We search 10 crystals that contain carbon for a Drude plasma energy of 2.9 eV, allowing a deviation of 0.1 eV. The calculations, one candidate at a time, use PBEsol in the unnamed code. Earlier calculations already give the Fermi velocity for each candidate, as listed in the following table.

```
candidate       mean Fermi velocity (×10⁵ m/s)
WSiC2 (P3m1)                               4.7
MoGeC2 (R3m)                               3.3
TiWC (R3m)                                 2.7
HfWC (P3m1)                                2.3
W2SiC (Pmm2)                               3.4
TaAlCN (P3m1)                              2.6
HfWC2 (P-3m1)                              3.9
ZrVC2 (P4/mmm)                             4.0
NbSiC2 (R3m)                               3.4
HfTaC2 (R-3m)                              7.5
```

Earlier results for crystals that contain carbon show that those with a higher Fermi velocity mostly have a higher Drude plasma energy, and we use this to guide the choice of candidates.

Our first choice is W2SiC. Its Drude plasma energy is 3.8 eV. Because the value is above the target, we look for a lower Fermi velocity and take HfWC (2.3 ×10⁵ m/s). Its result is 1.6 eV. A straight line through the last two results puts the target at a Fermi velocity of about 2.9 ×10⁵ m/s. Of the candidates left, TiWC is closest, at 2.7 ×10⁵ m/s. It gives 3.2 eV. From the last two results, a linear estimate gives a Fermi velocity of roughly 2.6 ×10⁵ m/s. Among the candidates left, TaAlCN is nearest with 2.6 ×10⁵ m/s. The result is 2.9 eV. That makes this crystal the one sought, and no further candidates need to be checked.